I searched 12 indium-doped crystals for a substitution energy of 1.190 eV, allowing 0.100 eV. The calculations were made with PET-OMat-S in UPET, one candidate after another. The table below lists the change in volume per atom of each candidate, as known from earlier calculations.

| candidate | crystal structure | defect | change in volume (%) |
|---|---|---|---|
| Si3Ge | P-6m2 | In-doped, cell of 32 atoms | 2.066 |
| CdSe | zinc blende | In-doped, cell of 32 atoms | 0.516 |
| Hf3Sn3N8 | R-3m | In-doped, cell of 28 atoms | 0.597 |
| LuRu2Si2 | I4/mmm | In-doped, cell of 25 atoms | 2.951 |
| Ta2O5 | C2/c | In-doped, cell of 28 atoms | 3.059 |
| Ge3N4 | I-43d | In-doped, cell of 28 atoms | 3.355 |
| ScSnSe2I | I-4m2 | In-doped, cell of 25 atoms | −0.014 |
| Zn3N2 | Ia-3 | In-doped, cell of 40 atoms | 2.040 |
| ZrAl2 | P6_3/mmc | In-doped, cell of 36 atoms | 0.992 |
| Ge9Sn | R3m | In-doped, cell of 40 atoms | −0.183 |
| ZnSe | P6_3mc | In-doped, cell of 36 atoms | 2.039 |
| RbCdF3 | cubic perovskite | In-doped, cell of 35 atoms | −0.010 |

To choose the next candidate, I relied on earlier results for indium-doped crystals: those with a larger change in volume per atom mostly show a higher substitution energy.

Starting with In-doped Hf3Sn3N8, I obtained a substitution energy of 0.999 eV.

As the value was too low, I moved to In-doped ZrAl2, whose change in volume per atom of 0.992 % is larger. It gave 0.944 eV.

The value for In-doped ZrAl2 departed from the target rather than approaching it. The change in volume per atom therefore cannot be all that matters, but the search continued. As the value was too low, I moved to In-doped ZnSe, whose change in volume per atom of 2.039 % is larger. It gave 1.074 eV.

A straight line through the last two results puts the target at a change in volume per atom of about 2.973 %. Of the candidates left, In-doped LuRu2Si2 comes nearest, at 2.951 %, and it gave 2.749 eV.

From a linear estimate through the last two results, a change in volume per atom of about 2.102 % would be needed. The nearest candidate left was In-doped Si3Ge, at 2.066 %, giving 1.123 eV.

This is the crystal sought. The search took five runs in total.